### Strain along [0001] under uniaxial stress needed for a given transverse strain in Rh (hcp)

For Rh (hcp), the aim is to locate the strain along [0001] under uniaxial stress at which the transverse strain equals −0.179 % within 0.030 %. The runs below were done with PET-OMAD-S in UPET 0.3.1. For this question the available runs cover -1, -0.5, +0.5 and +1 % only.

Starting at −1 %, the calculation gives 0.343 %.
So far the result is too high. It is known that a crystal that is stretched in one direction usually shrinks across it, so −0.5 % is the natural next step, and it gives 0.173 %.
A straight line through the last two runs reaches the target at about +0.54 %. The nearest available setting is +0.5 %, which gives −0.173 %.
This meets the target of −0.179 % within the tolerance, and the search is complete.

The following table gathers all of these runs in the order in which they were carried out.

| strain (%) | transverse strain (%) |
|---|---|
| −1 | 0.343 |
| −0.5 | 0.173 |
| 0.5 | −0.173 |